Matching a wanted maximum zone-centre phonon frequency without LO shift among crystals of two elements

The search covers 10 crystals of two elements, looking for one with a maximum zone-centre phonon frequency without LO shift of 176.40 cm⁻¹, within 20.00 cm⁻¹. Each candidate is calculated separately with PBEsol+D3 in GPAW.

The table shows the volume per atom for every candidate, taken from earlier calculations.

```
candidate    structure  volume per atom (Å³)
Li3P          P6_3/mmc                 14.00
GaAs          wurtzite                 22.64
ZnF2            rutile                 11.38
InP          rock salt                 19.85
MgO          rock salt                  9.20
GaAs         rock salt                 18.44
MgF2            rutile                 10.85
InAs       zinc blende                 27.57
ZnS        zinc blende                 18.70
InAs         rock salt                 22.01
```

The search is guided by earlier results for crystals of two elements, in which a larger volume per atom usually came with a lower maximum zone-centre phonon frequency without LO shift.

1. First up is InAs (rock salt), which gives 130.39 cm⁻¹.
2. That is too low, so the next candidate should have a smaller volume per atom: ZnS, at 18.70 Å³. It gives 292.79 cm⁻¹.
3. The last two results, taken along a straight line, suggest a volume per atom of about 21.07 Å³. Among the remaining candidates, InP with 19.85 Å³ lies closest. Its result is 184.19 cm⁻¹.

This crystal meets the target, and the search stops here.